CdSnSb2 (P3m1): setting the mean nearest-neighbour distance by strain along [0001] under uniaxial stress

Goal of this search: a mean nearest-neighbour distance of 2.7999 Å for CdSnSb2 (P3m1), with a tolerance of 0.0007 Å. The setting varied is strain along [0001] under uniaxial stress. Calculations use PBEsol in VASP 6.6.1. The choice of settings is fixed. Calculations can be done at 0, +1, +2 and +3 %, and at no other values.

At 0 %, the first run gives 2.7857 Å. We know that stretching a crystal usually moves its atoms apart. The current value is too low. This points to +2 % as the next setting. The result is 2.7976 Å. Closer, but not there. A run further on, at +3 %, gives 2.8013 Å. At this point the search stops. Neither +2 % nor +3 % is within the tolerance, although 2.7999 Å lies between their results. The two are neighbours. Closest is +3 %, with 2.8013 Å. Interpolating linearly gives about +2.6 % for the target.